Among 17 films with (001) faces, we seek one with an electron affinity of 3.51 eV (within 0.20 eV). Candidates are calculated singly, with PBEsol in ABINIT, until one meets this.

The table below lists the band gap of each candidate, taken from earlier calculations.

```json
[
  {"candidate": "LiAlO2(001)", "crystal structure": "P4_12_12", "film": "7.8 Å", "band gap (eV)": 3.75},
  {"candidate": "CaO(001)", "crystal structure": "–", "film": "14 Å, Ca at the surface", "band gap (eV)": 3.08},
  {"candidate": "BaTiAg2Se4(001)", "crystal structure": "I222", "film": "8.4 Å", "band gap (eV)": 1.10},
  {"candidate": "CsSrBr3(001)", "crystal structure": "Pnma", "film": "8.1 Å", "band gap (eV)": 4.17},
  {"candidate": "Sc4InN5(001)", "crystal structure": "I4/m", "film": "4.5 Å", "band gap (eV)": 1.42},
  {"candidate": "SiGeO4(001)", "crystal structure": "P2_1", "film": "21.1 Å", "band gap (eV)": 2.87},
  {"candidate": "TlI(001)", "crystal structure": "–", "film": "8 Å, Tl at the surface", "band gap (eV)": 2.99},
  {"candidate": "Ti3S2O4(001)", "crystal structure": "–", "film": "7 Å, S at the surface", "band gap (eV)": 1.08},
  {"candidate": "BaO(001)", "crystal structure": "rock salt", "film": "11.2 Å", "band gap (eV)": 2.13},
  {"candidate": "BaTiS4(001)", "crystal structure": "C2/c", "film": "11.1 Å", "band gap (eV)": 1.19},
  {"candidate": "Ti3Se2O4(001)", "crystal structure": "–", "film": "7 Å, Se at the surface", "band gap (eV)": 0.63},
  {"candidate": "ScInN2(001)", "crystal structure": "I4_1/amd", "film": "9.1 Å", "band gap (eV)": 0.26},
  {"candidate": "TiO2(001)", "crystal structure": "–", "film": "7 Å, O at the surface", "band gap (eV)": 1.58},
  {"candidate": "Si(001)", "crystal structure": "diamond", "film": "4.1 Å, H-capped", "band gap (eV)": 2.07},
  {"candidate": "AlPO4(001)", "crystal structure": "P2_1", "film": "4.5 Å", "band gap (eV)": 5.70},
  {"candidate": "LiF(001)", "crystal structure": "rock salt", "film": "22.0 Å", "band gap (eV)": 6.97},
  {"candidate": "BaH2(001)", "crystal structure": "Pnma", "film": "11.6 Å", "band gap (eV)": 2.41}
]
```

Since earlier results for films with (001) faces show the electron affinity mostly to be smaller when the band gap is larger, the candidates are chosen with this in mind.

Starting with LiAlO2(001), we obtain an electron affinity of 2.58 eV. As the result lies below the target, the next choice is TlI(001), with a smaller band gap of 2.99 eV. It gives 2.87 eV. The last two results, taken on a straight line, point to a band gap of about 1.31 eV. We therefore take Sc4InN5(001), whose band gap of 1.42 eV is nearest, and obtain 2.52 eV. This goes against the rule of thumb: Sc4InN5(001) lies further from the target than before. Band gap is therefore not all that matters, and we carry on. As the result lies below the target, the next choice is ScInN2(001), with a smaller band gap of 0.26 eV. It gives 3.61 eV. This is the crystal that was sought, so the search stops after four runs.